### Tuning the density of TiSnS4 (Cm) by changing the biaxial strain in the (100) plane

In this example we wanted to know at which biaxial strain in the (100) plane the density of TiSnS4 (Cm) reached 4.085 g/cm³, within 0.007 g/cm³. We answered this with PBE+D3(BJ) calculations in VASP 6.6.1. We restricted ourselves to -3, -2, -1 and 0 %, because no calculations could be carried out at any other setting.

As a starting point we chose -1 %. The result was 3.990 g/cm³. We were too low at this stage. Since stretching a crystal usually lowers its density, we moved to -2 %, on the side that should correct this. That run gave 4.030 g/cm³. Using a linear estimate from the last two runs, we expected the target at about -3.4 %. The run at -3 %, the nearest available setting, gave 4.083 g/cm³. That was close enough, and the search ended here.

The following table summarizes each run described above, from the first to the last.

```
strain (%),density (g/cm³)
-1,3.990
-2,4.030
-3,4.083
```